The question is which of 15 nitrogen-doped crystals that contain carbon has a substitution energy of 0.7 eV, within 0.1 eV. The substitution energy is calculated for one candidate at a time with MACE-MPA-0 in MACE.

Earlier calculations already give the change in volume per atom for every candidate, as listed here:

```
candidate   crystal structure                                                               defect  change in volume (%)
LiC6                   P6/mmm                                            N-doped, cell of 28 atoms                  1.53
Si3GeSn2C4                R3m                                            N-doped, cell of 30 atoms                 -0.44
ScTaC2                   R-3m                                            N-doped, cell of 28 atoms                 -0.71
TiSiC2                 P6_3mc                                            N-doped, cell of 32 atoms                 -0.98
ZrNb3C4                  R-3m                                            N-doped, cell of 32 atoms                 -0.22
Si4GeC3                 P-43m                                            N-doped, cell of 32 atoms                 -5.59
ZrC                 rock salt                                            N-doped, cell of 32 atoms                 -0.55
Si8Ge3C5                  P-4                                            N-doped, cell of 32 atoms                  0.06
Ti2AlC               P6_3/mmc                                            N-doped, cell of 32 atoms                 -0.60
MoSi3C4                  P3m1                                            N-doped, cell of 32 atoms                 -1.03
Nb4PC2S                 P-6m2  N-doped, +2.4% biaxial strain in the (0001) plane, cell of 32 atoms                 -0.42
Nb2CS                P6_3/mmc                                            N-doped, cell of 32 atoms                 -0.70
YB2C2                  P4/mbm                                            N-doped, cell of 30 atoms                  0.23
Si3C                     P3m1                                            N-doped, cell of 36 atoms                  0.39
Si4SnC5                  P3m1                                            N-doped, cell of 30 atoms                 -0.49
```

The choice of candidates is guided by earlier results for nitrogen-doped crystals that contain carbon, in which a larger change in volume per atom has mostly gone together with a higher substitution energy. N-doped Si4SnC5 was calculated first and gives a substitution energy of -0.8 eV. That is too low, so the next candidate should have a change in volume per atom that is larger: N-doped LiC6, with 1.53 %. It gives 0.7 eV. This crystal fits the requirement, so no further candidates need to be checked.